The task is set for Al4C3 (R-3m). At which shear strain between [1-100] and [11-20] does its band gap come to 1.80 eV, within 0.02 eV? Calculations with mBJ in VASP 6.6.1 are used to answer this. The crystal structures were relaxed beforehand with HSE06. This is a different method. No settings other than 0, +1.2, +2.4 and +3.6 % can be used for the runs.

At 0 %, a first value of 2.02 eV is obtained.
Too high a value was returned by the first run. That run had been made at an extreme setting. For this reason the remaining candidates all lie on one side, and +2.4 % is taken next. The result is 1.79 eV.
This is within the tolerance, and the search ends.
The exact target, 1.80 eV, is expected at about +2.30 % by interpolation between the runs.